**Screening of films with (100) faces for a given ionisation energy**

We looked for an ionisation energy of 5.705 eV, within 0.080 eV, among 10 films with (100) faces. One candidate at a time was calculated with r2SCAN in GPAW 26.7.0. For each candidate, the band gap has been calculated previously. The values are collected below.

```
candidate      crystal structure              film  band gap (eV)
Al2PN(100)                 P-4m2            12.4 Å           0.99
In2O3(100)                  C2/m            11.6 Å           1.24
GaAlAs2(100)              Pmn2_1             4.0 Å           2.12
Si3Sn(100)                  P2/m  17.1 Å, H-capped           0.54
MgSb2O6(100)            P4_2/mnm             9.5 Å           2.38
CdPb2S3(100)                Immm             4.0 Å           2.22
Mg4HgTe5(100)                I-4            15.3 Å           1.02
BPS4(100)                    I-4            13.2 Å           2.40
KMgBi(100)                P4/nmm             9.7 Å           0.93
GeSn(100)                   Pmna   6.4 Å, H-capped           1.11
```

Earlier results for films with (100) faces show that those with a larger band gap mostly have a higher ionisation energy. This trend guides the choice of candidates.

BPS4(100) was calculated first and gave an ionisation energy of 5.796 eV.

The value was too high. The next candidate, MgSb2O6(100), has a smaller band gap of 2.38 eV, and it gave 8.592 eV.

The value for MgSb2O6(100) moved away from the target, which the rule of thumb did not predict. Other factors besides the band gap are involved. To lower the result, the next candidate needed a smaller band gap. KMgBi(100), with 0.93 eV, gave 3.534 eV.

With the result below the target, we turned to GaAlAs2(100), whose band gap of 2.12 eV is larger. It yielded 5.734 eV.

It is therefore the crystal that was looked for. The search required four runs.